The target is a formation energy of -0.68 eV/atom, within 0.10 eV/atom. There are 16 crystals of space group Cm to choose from. Candidates are calculated one by one, using PBEsol in VASP. Earlier calculations give the mean nearest-neighbour distance of each candidate. The table lists them.

\begin{tabular}{lr}
\hline
candidate & mean nearest-neighbour distance (Å) \\
\hline
Ta4WMoC2N4 & 2.203 \\
Ta2FeBiO8 & 1.985 \\
Ti3VC2N2 & 2.079 \\
NbVO5 & 1.770 \\
In7As2P3N2 & 2.389 \\
Zr7HfS4 & 2.610 \\
Ta3VSe10 & 2.394 \\
Cs4Sb3Br3 & 3.243 \\
Mn2WSiO7 & 1.776 \\
Sc2Zn2AlInO8 & 1.980 \\
TaNbO5 & 1.883 \\
Ba2Zr3HfSn2O12 & 2.153 \\
TaW2MoP4 & 2.447 \\
Cs2Ge2Br3Cl3 & 2.750 \\
Co2Pt5RuSi8 & 2.336 \\
Ga4SbAs3 & 2.469 \\
\hline
\end{tabular}

For crystals of space group Cm, earlier results link two properties. When the mean nearest-neighbour distance is larger, the formation energy is mostly higher. The search follows this trend.

The search begins with Mn2WSiO7. The formation energy is -2.07 eV/atom. This lies below the target. A larger mean nearest-neighbour distance should help. Co2Pt5RuSi8 is taken next, with a mean nearest-neighbour distance of 2.336 Å. The result is -0.73 eV/atom. The value lies within the tolerance. The crystal we wanted has been found.